You want to know what share of O replaced by S brings the Debye temperature of ZnO (zinc blende) to 350.70 K, give or take 2.00 K. I find out with PBE in GPAW. Keep in mind that the setup allows 0, 25, 50, 75 and 100 % and nothing else.

At 0 %, the first run comes out at 395.36 K.

The first run was made at an extreme of the available settings, and the value obtained was too high. Only the settings on one side therefore remain, and 50 % is taken next. It gives 365.55 K.

Drawing a straight line through the last two results, I expect the target near 75 %. I run the nearest available setting, 75 %, and get 357.54 K.

Going by a straight line through the last two points, the target lies at about 96 %. So I take 100 %, the nearest setting, which gives 351.61 K.

That result is close enough to 350.70 K, and the search ends after four runs.